Adjusting pressure to reach a target volume per atom for Cu3Au (Cu3Au type)

We sought the pressure at which the volume per atom of Cu3Au (Cu3Au type) reaches 12.013 Å³, within 0.030 Å³, using LDA calculations in GPAW 26.7.0. Runs are available at 0, 4, 8 and 12 GPa and at no other settings.

Starting at 0 GPa, we obtain 12.495 Å³. The value obtained so far is too high. Since pressure lowers the volume per atom, the next run was made at 8 GPa, which gives 12.030 Å³. As this falls within the tolerance, the search stops, having taken two runs in total.